The aim was to identify which of 13 crystals that contain gallium had a band gap of 3.03 eV within 0.10 eV. Candidates were calculated one after the other with PBE+D4 in VASP 6.6.1. For each candidate, the mean nearest-neighbour distance had been obtained in earlier calculations. These values are shown below.

| candidate | structure | mean nearest-neighbour distance (Å) |
|---|---|---|
| GaAlAs2 | Pmc2_1 | 2.449 |
| GaAs | wurtzite | 2.450 |
| GaAs | zinc blende | 2.453 |
| Ga3InTe2Se2 | P3m1 | 2.575 |
| GaInAsP | I2_12_12_1 | 2.442 |
| Ga2SiTe | P3m1 | 2.476 |
| AlGaSbAs | P3m1 | 2.510 |
| AlGa2As3 | Imm2 | 2.451 |
| AlGa2P3 | P3m1 | 2.354 |
| GaAl3N4 | P-4m2 | 1.898 |
| Ga2AsP | P3m1 | 2.381 |
| GaP | wurtzite | 2.349 |
| AlGaIn2S6 | P-6m2 | 2.431 |

The selection relied on a trend observed earlier for crystals that contain gallium: where the mean nearest-neighbour distance was larger, the band gap was mostly smaller.

The search started with Ga2SiTe and obtained 0.00 eV. Since the value fell short of the target, the next candidate was chosen with a smaller mean nearest-neighbour distance. The calculation for GaAl3N4 (1.898 Å) yielded 3.26 eV. As the result was too high, GaP followed, with a larger mean nearest-neighbour distance of 2.349 Å. It gave 1.40 eV. The search terminated after three runs without identifying the wanted crystal. Its mean nearest-neighbour distance was constrained by the results and the guiding rule to lie between 1.898 Å and 2.349 Å, yet the untried candidates all lay outside this range. The result closest to it was 3.26 eV, obtained for GaAl3N4.